Which of 10 crystals that contain zinc has a minimum optical phonon frequency of 83 cm⁻¹, within 2 cm⁻¹? We answer this by calculating one candidate at a time with PBEsol in VASP 6.6.1. The following table gives the known mean atomic mass of the candidates.

\begin{tabular}{lrr}
\hline
candidate & structure & mean atomic mass (u) \\
\hline
Zn4TeSe2S & P3m1 & 72.39 \\
ZnSiO3 & R32 & 28.29 \\
Mg3Zn2CdSe3S3 & P31m & 54.10 \\
V2ZnO6 & C2/m & 29.25 \\
Zn2AsI & R3m & 83.15 \\
Mg2Zn2TeS3 & P3m1 & 50.39 \\
CaZn5 & P6/mmm & 61.16 \\
Zn2Al3InO8 & R-3m & 32.47 \\
LaZn3Si2 & P6/mmm & 65.20 \\
MgZnHg2Te4 & Pmm2 & 125.16 \\
\hline
\end{tabular}

To guide the choice, we rely on a trend seen in earlier results for crystals that contain zinc: where the mean atomic mass is higher, the minimum optical phonon frequency is mostly lower.

1. We start with Mg2Zn2TeS3 and obtain a minimum optical phonon frequency of 36 cm⁻¹.
2. Too low. The next candidate should have a lower mean atomic mass, so we take ZnSiO3, whose mean atomic mass is 28.29 u. Result: 87 cm⁻¹.
3. The last two results, on a straight line, point to a mean atomic mass of roughly 30.02 u. Among those left, V2ZnO6 is closest (29.25 u). Result: 76 cm⁻¹.

After three runs, the search comes to an end without finding the crystal. With a target of 83 cm⁻¹, the results and the guiding rule narrow the mean atomic mass to the range from 28.29 u to 29.25 u. None of the candidates not yet computed lies inside it. The result closest to the target was that of ZnSiO3, at 87 cm⁻¹.